We want the strain along [001] under uniaxial stress that brings the uniaxial stress of CaWO4 (I4_1/a) to 1.255 GPa, allowing 0.300 GPa either way. Calculations with MACE-MPA-0 in MACE 0.3.16 settle this. The settings we can compute are limited to -3, -1.5, +1.5 and +3 %.

The starting point is -3 %, with a result of -2.763 GPa.

The value so far is too low. Since more stretching needs more tensile stress, the next setting to try is -1.5 %, which gave -1.292 GPa.

From a straight line through the two latest points, the target should lie near +1.1 %. At +1.5 %, the nearest available setting, we get 1.300 GPa.

With that, the result is within the tolerance and the search is done.